**Reaching a chosen in-plane stress in GaInSeS (R3m) by adjusting biaxial strain in the (0001) plane**

For GaInSeS (R3m), we search for the biaxial strain in the (0001) plane that yields an in-plane stress of 1.6 GPa, allowing a deviation of 0.2 GPa. Each trial is a calculation with MACE-MPA-0+D3(BJ) in MACE. The settings available for the runs are limited to -1.6, -0.8, +0.8 and +1.6 %.

We begin at -1.6 %, where the calculation yields -1.8 GPa.

The result up to this point is too low. It is known that more stretching needs more tensile stress, so the setting has to be shifted accordingly, and with -0.8 % the calculation gives -0.9 GPa.

From the last two points, a straight line hits the target at about +1.42 %. Running at +1.6 %, as close as the settings allow, yields 1.6 GPa.

The result is close enough to the target value of 1.6 GPa to fall within the tolerance, and the search is complete after three runs.